The task was to find which of 8 crystals that contain selenium had a refractive index at 193 nm of 2.16, within 0.05. The refractive index at 193 nm was calculated with r2SCAN in VASP for one candidate at a time.

Before the search began, we collected the band gap of each candidate from earlier calculations, as shown in the table.

```json
[
  {"candidate": "ZnPb3Se4 (Pm-3m)", "band gap (eV)": 0.00},
  {"candidate": "CuBSe2 (I-42d)", "band gap (eV)": 1.72},
  {"candidate": "Ag4TeSeS4 (Cm)", "band gap (eV)": 0.00},
  {"candidate": "Li2AlGaSe4 (I-4)", "band gap (eV)": 3.15},
  {"candidate": "PbSe2 (Pbcn)", "band gap (eV)": 0.29},
  {"candidate": "AlGa3Te2Se2S2 (P1)", "band gap (eV)": 2.21},
  {"candidate": "Cu2HgSnSe4 (I-42m)", "band gap (eV)": 0.00},
  {"candidate": "ZnCuAgSiSe4 (I-4)", "band gap (eV)": 0.71}
]
```

Earlier results for crystals that contain selenium showed that those with a larger band gap mostly had a higher refractive index at 193 nm, and this guided the choice of candidates.

We started with PbSe2, which gave 0.98.

Because the last result was too low, Li2AlGaSe4, with a larger band gap of 3.15 eV, was calculated next and gave 2.38.

That was too high, so a crystal with a smaller band gap came next: AlGa3Te2Se2S2, whose band gap was 2.21 eV. It gave 2.04.

The search ended without a match. From the results so far and the rule that guided the search, the wanted crystal was expected to have a band gap between 2.21 eV and 3.15 eV, but none of the untried candidates fell in that range. The closest result was that of AlGa3Te2Se2S2, at 2.04.